Goal: find which of 14 films with (11-20) faces has an electron affinity of 3.275 eV, within 0.080 eV. Candidates are calculated one at a time with PBEsol in VASP.

The table lists the band gap of each candidate as obtained in earlier calculations.

| candidate | crystal structure | film | band gap (eV) |
|---|---|---|---|
| LiInO2(11-20) | R-3m | 7.9 Å | 1.438 |
| CdSnP2(11-20) | R3m | 4.2 Å | 1.312 |
| Sc2CuGeN4(11-20) | P-6m2 | 6.8 Å | 0.213 |
| AlBPN(11-20) | R3m | 4.7 Å | 0.402 |
| AlTlAsP(11-20) | P3m1 | 8.2 Å | 0.969 |
| Ca2SbBr(11-20) | P-6m2 | 10.6 Å | 1.191 |
| Ca2IN(11-20) | R-3m | 7.5 Å | 1.390 |
| Mg2AsCl(11-20) | R3m | 8.7 Å | 0.867 |
| BaZrS3(11-20) | P3m1 | 8.9 Å | 1.624 |
| AlAuO2(11-20) | R-3m | 5.8 Å | 0.754 |
| Zn2Hg2TeS3(11-20) | – | 8 Å, Te at the surface | 1.451 |
| Zn5Si5C5S3O2(11-20) | – | 8 Å, O at the surface | 0.491 |
| RbGdSe2(11-20) | R-3m | 4.2 Å | 1.828 |
| Al2InP3(11-20) | P3m1 | 5.9 Å | 0.527 |

Earlier results show that for films with (11-20) faces the band gap and the electron affinity mostly move in opposite directions: a larger band gap, a smaller electron affinity. The choice follows this rule.

The first calculation, for Zn5Si5C5S3O2(11-20), gives 4.074 eV. This is too high, so next is a crystal with a larger band gap: AlTlAsP(11-20), with 0.969 eV. It gives 4.214 eV. The result for AlTlAsP(11-20) moved away from the target, against the rule of thumb, so band gap is not all that counts. The search continues. Since the value is too high, we pick BaZrS3(11-20), whose band gap is larger at 1.624 eV. The result is 2.767 eV. The last two results, joined by a straight line, point to a band gap near 1.394 eV. Among those left, Ca2IN(11-20) at 1.390 eV is closest, and it gives 2.100 eV. Ca2IN(11-20) goes against the expected trend and lands further from the target, so more than band gap matters here. The search continues. Since the value is too low, we pick Ca2SbBr(11-20), whose band gap is smaller at 1.191 eV. The result is 3.264 eV. With the target, 3.275 eV, met, this is the crystal sought. The search ends after five runs.